Using HSE06@PBE in GPAW, we calculate the electron affinity of candidates from a set of 11 sheets that contain lithium, one at a time, until one lies within 0.200 eV of 0.810 eV. The crystal structures had been relaxed with PBE+D3(BJ) before these calculations. The table below lists the band gap of each candidate, taken from earlier calculations.

| candidate | form | band gap (eV) |
|---|---|---|
| LiPH2O2 | 2 layers | 6.78 |
| LiIO4 | 4 layers | 3.75 |
| Li4I2O | single layer | 5.44 |
| LiAuI4 | single layer | 1.53 |
| LiGaCl4 | 3 layers | 4.59 |
| Li2TeO3 | single layer | 5.29 |
| Li3AlGa2S6 | 2 layers | 3.31 |
| Li2ReCl6 | single layer | 2.92 |
| LiBiBr4 | 2 layers | 3.27 |
| NaLiNb2Br12 | single layer | 2.87 |
| LiBiCl4 | 3 layers | 3.77 |

Among sheets that contain lithium, a larger band gap mostly goes with a smaller electron affinity, according to earlier results. That helps us decide which candidate to try.

1. For NaLiNb2Br12, the first crystal we try, the result is 4.579 eV.
2. Too high. We pick Li4I2O, whose band gap is larger at 5.44 eV, and obtain 1.220 eV.
3. That is too high, so we move to a crystal with a larger band gap: LiPH2O2, at 6.78 eV. It gives 0.671 eV.

This is the one we were looking for, found after three runs.